# Searching crystals that contain palladium for a target Debye temperature

The search covers 12 crystals that contain palladium, looking for a Debye temperature of 456 K with a tolerance of 9 K. Each candidate is calculated separately with MACE-MPA-0 in MACE 0.3.16. Earlier calculations give the mean nearest-neighbour distance of each candidate, listed in the table below.

```
candidate,structure,mean nearest-neighbour distance (Å)
NiPd,P4/nmm,2.5379
FeNiPdPt,Pmm2,2.6481
LaNiPd4,Cmmm,2.6947
CoPd5,C2/m,2.7352
Fe4Co3Pd,Cmmm,2.4843
PrPd2Sb2,I4/mmm,2.8242
PdPtSi4,Fdd2,2.4005
Y3Zn2Pd,P4/mmm,3.0632
CoNi2PdSi8,Cm,2.3389
HgPd2Pt,C2/m,2.8156
Ga2Pd5Pt,I4/mmm,2.7877
CoNi5PdIrSi8,Pm,2.2996
```

Within crystals that contain palladium, those with a larger mean nearest-neighbour distance have mostly shown a lower Debye temperature in earlier results, and the selection follows this rule. HgPd2Pt comes first and gives 217 K. The value is too low, which points to a smaller mean nearest-neighbour distance. The next candidate, CoNi5PdIrSi8 at 2.2996 Å, gives 452 K. The search therefore ends here, with this crystal as the one sought.